## Finding the biaxial strain in the (001) plane at which K2TiHgTe4 (I-42m) reaches a target band gap

At what biaxial strain in the (001) plane does K2TiHgTe4 (I-42m) reach a band gap of 0.986 eV, within 0.010 eV? Calculations with PBEsol in GPAW can answer that, as follows. Before these calculations, the structures had been relaxed with a different method, PBE. Runs can be set up at -4.5, -3, -1.5 and 0 %, but not at any setting other than these.

The first run, at 0 %, gives 1.089 eV. At an end of the range, the first value was too high. There is nothing further out to try, so the search steps inward to -1.5 %, where the value is 1.022 eV. The linear estimate from the last two runs is about -2.3 %. The nearest setting I can use is -3 %, and it gives 0.948 eV. The search ends without a match. Settings -3 % and -1.5 % are neighbours, and their results bracket 0.986 eV, yet both fall outside the tolerance. Of the two, -1.5 % comes closest at 1.022 eV. Interpolating linearly between them puts the target at roughly -2.2 %.

The full list of runs, in the order they were carried out, is below.

| strain (%) | band gap (eV) |
|---|---|
| 0 | 1.089 |
| -1.5 | 1.022 |
| -3 | 0.948 |